At which share of Zr replaced by Ta does the volume per atom of Zr6NiGe2 (P-62m) reach 17.5 Å³, within 0.2 Å³? Calculations with PET-OMat-S in UPET answer this. Runs can only be done at 0, 33.3, 50, 83.3 and 100 %. Nothing in between is available.

Starting at 100 %, the calculation returns 16.7 Å³. Run 1 was at an end of the available range. The value was too low. The search continues on the one remaining side. Setting 83.3 % gives 17.2 Å³. The last step went the right way but not far enough, so the next run is at 33.3 %. It gives 18.6 Å³. With the target bracketed by 33.3 % and 83.3 %, the next setting is 50 %. The result is 18.1 Å³. No available setting meets the tolerance. The neighbours 50 % and 83.3 % bracket 17.5 Å³, and of these 83.3 % comes closest at 17.2 Å³. Linear interpolation puts the target near 72 %.